Here we search 10 crystals with the bcc structure for an elastic constant C44 of 34.76 GPa, allowing 6.00 GPa either way. Every calculation is an r2SCAN run in VASP 6.6.1, made for one candidate before moving on.

From earlier calculations, the volume per atom of each candidate is already known, as listed below.

\begin{tabular}{lr}
\hline
candidate & volume per atom (Å³) \\
\hline
Sc & 25.1 \\
As & 18.7 \\
Sb & 26.9 \\
Ni & 10.6 \\
Ba & 64.8 \\
Zr & 23.0 \\
Mg & 22.4 \\
Cu & 11.5 \\
Tl & 30.0 \\
Co & 11.0 \\
\hline
\end{tabular}

We are guided by earlier results for crystals with the bcc structure: within this group, a larger volume per atom mostly goes with a lower elastic constant C44.

Take Cu first. Its calculated elastic constant C44 is 112.70 GPa.

To bring the value down, we move to Tl, whose volume per atom of 30.0 Å³ is larger. Its result is 9.31 GPa.

A straight line through the last two results puts the target at a volume per atom of about 25.4 Å³. Of the candidates left, Sc (25.1 Å³) comes nearest, and it gives 25.99 GPa.

Drawing a straight line through the two most recent results, we expect the target near a volume per atom of 22.5 Å³. The closest remaining candidate is Mg, at 22.4 Å³, which yields 35.96 GPa.

This crystal is therefore the one we wanted, found after four runs.